Which of 8 point defects in crystals that contain chromium has a substitution energy of 0.827 eV, within 0.070 eV? We calculate the substitution energy one candidate at a time with rev-vdW-DF2 in VASP 6.6.1. From earlier calculations, the candidates have the following distances to the site's neighbours:

```
candidate   crystal structure                      defect  mean distance to neighbours (Å)
CrWSe2S2                 P3m1   N-doped, cell of 24 atoms                           1.8765
CrSiTe3                   R-3  Al-doped, cell of 30 atoms                           2.5725
CrAlCl2O2                Pmm2  Co-doped, cell of 24 atoms                           2.0673
Cr2SiGeTe6                 R3  Sn-doped, cell of 30 atoms                           3.0388
CrPtSe4                 P-3m1  Sb-doped, cell of 24 atoms                           2.7583
CrInCl2O2                Pmm2  Zn-doped, cell of 24 atoms                           2.2604
CrAsBr                   P3m1   S-doped, cell of 27 atoms                           2.2736
CrTe2                   P-3m1  Se-doped, cell of 27 atoms                           2.4629
```

Among point defects in crystals that contain chromium, a larger distance to the site's neighbours has mostly gone with a lower substitution energy in earlier results, and this guides the search.

For Sn-doped Cr2SiGeTe6, the first candidate, the substitution energy is 0.085 eV.

This is too low, so a crystal with a smaller distance to the site's neighbours follows: Sb-doped CrPtSe4 (2.7583 Å), giving 0.875 eV.

With this result, the crystal matching 0.827 eV is found.